Finding the strain along [100] under uniaxial stress that gives ZrNbPb2O6 (P4/mmm) its target density

The question for ZrNbPb2O6 (P4/mmm) is at which strain along [100] under uniaxial stress its density reaches 8.368 g/cm³, within 0.005 g/cm³. We answer it with PET-OMAD-S calculations in UPET 0.3.1. The choice is restricted to the settings we can actually run, which are -2.4, -1.2, 0, +1.2 and +2.4 %.

Starting point: −1.2 %, which gives 8.443 g/cm³.
So far the result is too high. We know that stretching a crystal usually lowers its density, so that points to +1.2 % as the next setting. It gives 8.391 g/cm³.
A linear estimate from the last two points puts the target near +2.3 %, so we run the closest setting, +2.4 %, and get 8.365 g/cm³.
That result is within the tolerance, which wraps up the search after three runs.